## Finding a match for a specified minimum direct gap among crystals of space group Cm

We searched among 11 crystals of space group Cm for one with a minimum direct gap of 1.07 eV, within 0.06 eV, calculating the minimum direct gap with PBE in VASP for one candidate at a time.

The following table gives, for each candidate, the volume per atom known from earlier calculations.

```
candidate    volume per atom (Å³)
HfGeSn2N4                  15.813
SiGe2SnS5                  22.413
Ga7InAs3P5                 22.565
BaZr2PbO6                  15.105
CuAg2TeS3Cl                23.891
InBN2                      10.387
Al2Ga5InP8                 21.515
Sc2Ga3BN6                  11.426
Ge4SN4O                    15.039
YGa3N4                     13.378
InGe2SbTe5                 32.731
```

For crystals of space group Cm, a larger volume per atom has mostly been found alongside a smaller minimum direct gap in earlier results, which informed the order in which candidates were examined.

For the first candidate, BaZr2PbO6, we obtain a minimum direct gap of 3.79 eV. As the value lies above the target, the search continued with CuAg2TeS3Cl, which has a larger volume per atom of 23.891 Å³ and gives 1.03 eV. With agreement within the tolerance, this crystal is the one sought, found after two runs.